This section determines the biaxial strain in the (100) plane at which Cs2SnICl5 (I4mm) attains an effective hole mass of 1.363 mₑ, with a tolerance of 0.007 mₑ. All runs use PBE in CP2K. The available runs are limited to -1.5, 0, +1.5 and +3 %.

We begin at 0 %. The result is 1.265 mₑ. This is too low. One run does not show which way to go, so a second run follows at +3 %. It gives 1.366 mₑ.

With this result the target is met within the tolerance. In total the search took two runs. By interpolation, a value of precisely 1.363 mₑ corresponds to about +2.91 %.